The aim was to find, among 15 crystals of space group Pmn2_1, one whose volume per atom is 24.75 Å³ to within 0.70 Å³, calculating candidates one after another with SevenNet-0+D3(BJ) in SevenNet. Below, each candidate is shown with its known mean atomic mass.

| candidate | mean atomic mass (u) |
|---|---|
| AlAuSe2 | 95.47 |
| Al2PCl | 30.10 |
| HgSO4 | 49.44 |
| Sb4Se5S | 91.40 |
| MgZnSe2 | 61.91 |
| SiGeO4 | 27.45 |
| Sb4Se3S3 | 82.01 |
| In2AsP | 83.88 |
| FeTeSe | 87.47 |
| GaInP2 | 61.62 |
| GaAlN2 | 31.18 |
| MgZnTe2 | 86.22 |
| SnO | 67.35 |
| Bi2S2ICl | 107.40 |
| GePbO4 | 57.30 |

Among crystals of space group Pmn2_1, a higher mean atomic mass has mostly gone with a larger volume per atom in earlier results, and this guides which candidate to try.

We started with Al2PCl, which gives 23.59 Å³.

The result is under the target, so the next choice was GaAlN2, with its higher mean atomic mass of 31.18 u. It gives 10.93 Å³.

With GaAlN2 the value moved the wrong way, so the mean atomic mass is not the only factor at work, and we carried on with the remaining candidates. Since the result is too low, we chose Sb4Se3S3, whose mean atomic mass is higher at 82.01 u, and obtained 24.82 Å³.

The target, 24.75 Å³, is thus matched within the tolerance, and the search ends with this crystal after three runs.